Control of the ionisation energy of Bi2Sb4Te9 (single layer) by the share of Te replaced by Se

The ionisation energy of Bi2Sb4Te9 (single layer) should reach 5.357 eV, within 0.020 eV. The share of Te replaced by Se needed for this is found from r2SCAN calculations in VASP. Calculations are available only at the following settings: 0, 33.3, 88.9 and 100 %.

A first run is made at 88.9 %. It gives 5.718 eV. The result lies above the target, and one run cannot show which way to move. The run at 33.3 % gives 5.356 eV. This is within the tolerance, which ends the search after two runs.